Screening of crystals that contain aluminium by shear modulus

A crystal with a shear modulus of 76.52 GPa (tolerance 2.00 GPa) is sought among 8 crystals that contain aluminium. Each candidate is calculated in turn, using PET-OMAD-S in UPET.

Earlier calculations give the mean nearest-neighbour distance of all candidates. They are collected in the following table.

| candidate | structure | mean nearest-neighbour distance (Å) |
|---|---|---|
| AlPd | P2_13 | 2.5541 |
| Al6PN5 | P3m1 | 1.9292 |
| Y3Al4Ni | Im-3m | 2.9764 |
| La2AlSi | Amm2 | 2.8601 |
| La3AlN | Pm-3m | 2.7429 |
| Sc4Al3InN8 | P2/m | 2.1299 |
| Ta3Al5 | Pmmm | 2.7336 |
| ScAl2N3 | P3m1 | 1.9236 |

For crystals that contain aluminium, a larger mean nearest-neighbour distance has mostly been found together with a lower shear modulus in earlier results. The next candidate was selected on this basis.

Y3Al4Ni is calculated first: 30.08 GPa.

Below target, hence a candidate with a smaller mean nearest-neighbour distance: AlPd (mean nearest-neighbour distance 2.5541 Å) gives 66.32 GPa.

Too low. Next is Sc4Al3InN8, whose mean nearest-neighbour distance is smaller (2.1299 Å). Result: 149.93 GPa.

Result after three runs: the interval from 2.1299 Å to 2.5541 Å is indicated for the mean nearest-neighbour distance, but no candidate left untried lies inside it. The nearest value was 66.32 GPa, found for AlPd. The search is recorded as ending without a match.